The aim is to find the pressure that brings the volume per atom of ZnS (zinc blende) to 18.5 Å³, within a tolerance of 0.1 Å³. The calculations are carried out with PBEsol+D3 in SIESTA 5.4.2. Only the settings 0, 3, 6, 9 and 12 GPa were available for the calculations.

The initial run at 0 GPa returned 19.1 Å³. The present result is too high, and because pressure lowers the volume per atom, the appropriate side of the range is clear. The next run, at 6 GPa, returned 18.0 Å³.

A linear estimate from the last two results places the target near 3.3 GPa. The run at 3 GPa, the closest setting available, gave 18.5 Å³. The target is thus met within the tolerance, and the search concludes.